**Determination of the biaxial strain in the (001) plane required for a given density of LuNiBi (half-Heusler)**

We determine the biaxial strain in the (001) plane for which the density of LuNiBi (half-Heusler) comes to 11.91 g/cm³, within 0.01 g/cm³, by a sequence of calculations with PBEsol in GPAW. At settings other than -1.5, -1, -0.5 and 0 %, no runs could be done.

The search begins at 0 %, where the result is 11.73 g/cm³.

The current result is too low, and stretching a crystal usually lowers its density. This fixes the side on which the next setting is chosen. At -1 % the calculation gives 11.91 g/cm³.

The deviation from the target is now within the tolerance, and the search is concluded.